Calculations with LDA in VASP are made, candidate by candidate, to find which of 12 crystals that contain antimony reaches an effective electron mass of 0.57 mₑ within 0.02 mₑ.

The band gap of each candidate is known from earlier calculations and is listed below.

```
candidate,structure,band gap (eV)
GaBSbP,P3m1,0.555
Na3Sb,Fm-3m,0.594
B4Sb2AsP,R3m,0.455
Al6Sb5As,P3m1,0.400
Al3Sb2As,Imm2,0.934
Cs2Hg2Sb2Se3S3,Cm,0.911
Sb2IBrO2,P4mm,1.092
Ca2TaSbO6,I4/m,1.367
NbIn2SbO8,P2,2.638
Ga4Sb2AsP,I-4,0.565
Na3TaSb2O9,P-3m1,1.878
LaSbO4,Cmc2_1,2.428
```

Earlier results for crystals that contain antimony show that those with a larger band gap mostly have a larger effective electron mass. For crystals that contain antimony, this is used to guide the choice.

1. A value of 0.06 mₑ is calculated for the first candidate, Na3Sb.
2. A larger band gap is sought because the last value is too low. The candidate LaSbO4 (2.428 eV) is taken and gives 0.55 mₑ.

This is the crystal that was looked for. The search is concluded after two runs.